Looking for the biaxial strain in the (001) plane that gives Zn2InAgSe4 (Pm) the wanted mean nearest-neighbour distance

Goal for Zn2InAgSe4 (Pm): find the biaxial strain in the (001) plane at which its mean nearest-neighbour distance reaches 2.473 Å, within 0.002 Å. We calculate this with PET-MAD-S 1.6 in UPET. The available settings are limited to -3.6, -2.4, -1.2 and 0 %, and the answer must be sought among these.

At 0 % the first run comes out at 2.478 Å. The value so far is too high. Since stretching a crystal usually moves its atoms apart, the next run uses −2.4 %, which gives 2.464 Å.

A straight line through the last two runs hits the target at about −0.9 %. The nearest available setting is −1.2 %, which gives 2.470 Å. Between −1.2 % and 0 %, which sit next to each other among the available settings, the result passes through 2.473 Å, but neither run lands within the tolerance. We keep −1.2 % as the closest, at 2.470 Å. Drawing a straight line between the two gives about −0.8 % for the target.